Which biaxial strain in the (0001) plane gives the wanted maximum zone-centre phonon frequency without LO shift for Ag2O (CdI2 type)

Target: a maximum zone-centre phonon frequency without LO shift of 308.78 cm⁻¹ for Ag2O (CdI2 type), within 0.90 cm⁻¹. The setting to vary is the biaxial strain in the (0001) plane. All runs use PET-MAD-S 1.6 in UPET. Only 0, +1.5, +3 and +4.5 % can be used. Other settings are not available for runs.

The opening run uses 0 %. It yields 321.55 cm⁻¹.

No setting lies past the one used first. That first value was too high. The search can therefore move in one direction only. It moves to +1.5 %, which gives 315.19 cm⁻¹.

The last two runs define a straight line. It meets the target near +3.0 %. The run is made at +3 %, the nearest setting, and gives 309.17 cm⁻¹.

The result meets the target of 308.78 cm⁻¹ within the tolerance. The search stops after three runs.